At what thickness of a film with (11-20) faces does the mean nearest-neighbour distance of AlAs (wurtzite) equal 2.39 Å to within 0.01 Å? This is determined by PET-MAD-S 1.6 calculations in UPET. Only the settings 4, 8, 12 and 16 Å can be computed.

Run 1: at 16 Å, result 2.44 Å.

With 8 Å, the next run gives 2.42 Å. This setting was chosen because the first run, made at the outermost available setting, gave a value above the target, which leaves settings on one side only.

The last step moved in the right direction but not far enough, so the next run is at 4 Å, further on. It gives 2.39 Å.

With this result the target of 2.39 Å is reached within the tolerance, and the search stops.

The following table lists each run described above, in the order performed.

```
thickness (Å)  mean nearest-neighbour distance (Å)
16                                            2.44
8                                             2.42
4                                             2.39
```